Among 12 crystals that contain copper, the search looks for a longitudinal speed of sound of 5.482 km/s, within 0.080 km/s. Each candidate is calculated in turn with MACE-MPA-0 in MACE. Already available for all candidates is the mean atomic mass:

```
candidate    structure  mean atomic mass (u)
TiAlCuRh          P4mm                    60
ZnCdCu2O4       P4/mmm                    46
Ti2CuW2             Cm                   105
GaCuO2        P6_3/mmc                    41
In4Cu             Ccce                   105
Al4CuAu           Cccm                    61
Co2Cu3            R-3m                    62
Al7Co4CuRh2       Amm2                    50
AlCoCuIr         F-43m                    85
Zn2CuO3          I-4m2                    40
Cu6SbAsSe8        Amm2                    76
CoCuPt            P3m1                   106
```

Among crystals that contain copper, a higher mean atomic mass has mostly gone with a lower longitudinal speed of sound in earlier results, and the choice follows this.

First: Al7Co4CuRh2, with a longitudinal speed of sound of 6.752 km/s. That is too high, so a crystal with a higher mean atomic mass is next: AlCoCuIr, at 85 u. It gives 5.066 km/s. The last two results, on a straight line, call for a mean atomic mass near 76 u. Cu6SbAsSe8 comes closest with 76 u and gives 3.684 km/s. The rule of thumb fails for Cu6SbAsSe8, whose result moved off target. Since mean atomic mass is not all that counts, more candidates follow. To bring the value up, TiAlCuRh follows, whose mean atomic mass of 60 u is lower. Result: 5.463 km/s. With this result the search is complete: this crystal meets 5.482 km/s.